Selection among crystals that contain indium by minimum direct gap

Candidates are calculated one after another until one has a minimum direct gap of 1.396 eV, within 0.080 eV. The pool holds 9 crystals that contain indium. The method is PBE+rVV10L in VASP 6.6.1. The crystal structures had been relaxed beforehand with PBEsol.

The table gives the known mean atomic mass for every candidate.

| candidate | structure | mean atomic mass (u) |
|---|---|---|
| Cs2LiInCl4 | P4mm | 66.2 |
| YIn2N3 | Immm | 60.1 |
| AlGaInAs3 | Imm2 | 72.7 |
| AlInAs2 | F-43m | 72.9 |
| In2SiGeO7 | Cm | 40.2 |
| Al2GaInS5O | P1 | 41.5 |
| InAlN2 | P3m1 | 42.5 |
| InCuSn2P4 | I-4 | 67.5 |
| Ga2InP3 | C222 | 57.9 |

For crystals that contain indium, the mean atomic mass and the minimum direct gap tend to move in opposite directions. A higher mean atomic mass usually means a smaller minimum direct gap. The search uses this pattern.

1. The calculation for YIn2N3 comes first. Its minimum direct gap is 0.682 eV.
2. The value is too low. The search moves to a lower mean atomic mass. For InAlN2, with 42.5 u, the result is 0.942 eV.
3. The result falls short. Next comes In2SiGeO7, with a lower mean atomic mass of 40.2 u. The calculation gives 2.575 eV.
4. The last two results, joined by a straight line, suggest a mean atomic mass of about 41.9 u. Among those left, Al2GaInS5O (41.5 u) is closest, and it gives 1.560 eV.

No match was found. For the wanted crystal, the mean atomic mass should lie between 41.5 u and 42.5 u. This follows from the results so far and from the rule that guided the search. No candidate left untried falls between these values. The result nearest to this range was that of Al2GaInS5O, at 1.560 eV.